Finding the pressure that gives KLaHfTiO6 (F-43m) the wanted mean nearest-neighbour distance

This memo describes a search for the pressure at which KLaHfTiO6 (F-43m) has a mean nearest-neighbour distance of 2.111 Å, within 0.002 Å. Each run is a calculation with r2SCAN in VASP. The available settings are limited to 0, 3, 6, 9 and 12 GPa, and no runs are possible between or beyond them.

A first run at 3 GPa gives 2.125 Å.

With the result too high, the choice of the next setting follows from the fact that pressure usually brings the atoms closer together. Running 6 GPa gives 2.115 Å.

The value approached the target without reaching it, so the next run moves on to 12 GPa. It gives 2.096 Å.

The target lies between the results at 6 GPa and 12 GPa, so the next run is at 9 GPa, between them. It gives 2.105 Å.

Between 6 GPa and 9 GPa, two adjacent settings, the result passes through 2.111 Å, yet neither setting lands within the tolerance. The closest result is 2.115 Å, from 6 GPa. A linear estimate places 2.111 Å at roughly 7.2 GPa.

For reference, all runs are collected in the following table in the order they were made.

```
pressure (GPa)  mean nearest-neighbour distance (Å)
3                                             2.125
6                                             2.115
12                                            2.096
9                                             2.105
```